A beginner's guide to choosing among crystals of four elements by density

We want to find, among 13 crystals of four elements, a crystal with a density of 3.486 g/cm³, allowing 0.200 g/cm³ either way. The density is calculated for one candidate after another with rev-vdW-DF2 in VASP.

The table below gives the mean atomic mass of each candidate, which we know beforehand.

| candidate | mean atomic mass (u) |
|---|---|
| ReWMo2S8 (Pmm2) | 68.20 |
| VCrN2Cl2 (P-6m2) | 33.64 |
| AlB3PN3 (P-6m2) | 16.55 |
| TiPtMo2Te8 (Pmm2) | 121.30 |
| Ge4Sn4SeS7 (P1) | 66.80 |
| AlIn2B3P6 (P-6) | 39.57 |
| CdGe2SnO4 (Cm) | 55.05 |
| GaAsP2Te6 (P2_1) | 97.22 |
| SiPbCO (P3m1) | 65.82 |
| Sr3Co2Se5Cl2 (I4/mmm) | 70.54 |
| Ca2SnPBr3 (P4/mmm) | 67.08 |
| HfPbAsN (P3m1) | 118.65 |
| In3B3PN5 (P-6m2) | 39.82 |

For crystals of four elements, earlier results suggest that a higher mean atomic mass usually goes with a higher density. This helps us decide which candidate to try.

First up is Ca2SnPBr3, for which we obtain 3.828 g/cm³.

We are above the target, so we go to SiPbCO, whose mean atomic mass of 65.82 u is lower. This gives 7.511 g/cm³.

For SiPbCO the value went the wrong way, which the rule of thumb did not predict. This shows the mean atomic mass is only part of the story, and the search continues. To bring the value down toward the target, we try AlB3PN3, with a lower mean atomic mass of 16.55 u. The result is 2.102 g/cm³.

From a linear estimate through the last two points, the target lay near a mean atomic mass of 29.16 u. The nearest candidate left was VCrN2Cl2, with 33.64 u. Its result was 3.573 g/cm³.

We are now close enough to the target of 3.486 g/cm³, and this crystal is the one we wanted.